Here we search 9 films with (001) faces for an ionisation energy of 6.335 eV, allowing 0.100 eV either way. Every calculation is an r2SCAN+D3(BJ) run in VASP 6.6.1, made for one candidate before moving on. All geometries were taken from earlier relaxations with PBEsol. We begin with the band gap of each candidate, known from previous calculations and set out below.

```
candidate       crystal structure                     film  band gap (eV)
ZnBi(001)                    Pbca                    8.3 Å            0.2
Ba2SnO4(001)               I4/mmm                   19.9 Å            3.1
BaSeS3(001)                P2_1/m                   13.6 Å            1.4
SiO2(001)                P4_12_12                    8.7 Å            4.2
MgZnO2(001)                     –  12 Å, Zn at the surface            1.7
CaMgSi(001)                  Pnma                   16.5 Å            0.2
Mg2ZnCdO4(001)                  –  12 Å, Cd at the surface            0.8
SiGeSn(001)                  C2/m         16.0 Å, H-capped            0.8
RbCl(001)               rock salt                    6.5 Å            5.6
```

Among films with (001) faces, a larger band gap has mostly gone with a higher ionisation energy in earlier results, and this guides which candidate to try.

For the first candidate, BaSeS3(001), we obtain an ionisation energy of 5.135 eV. Too low, so a larger band gap is wanted. We take MgZnO2(001) (1.7 eV), which yields 5.989 eV. The result is below the target. The next candidate should have a larger band gap, and Ba2SnO4(001), at 3.1 eV, gives 3.914 eV. With Ba2SnO4(001) the value has moved the wrong way, which shows that the band gap is not the only factor. We carry on with the search. To bring the value up, we move to RbCl(001), whose band gap of 5.6 eV is larger. Its result is 6.329 eV. RbCl(001) meets the target with 6.329 eV, after four runs.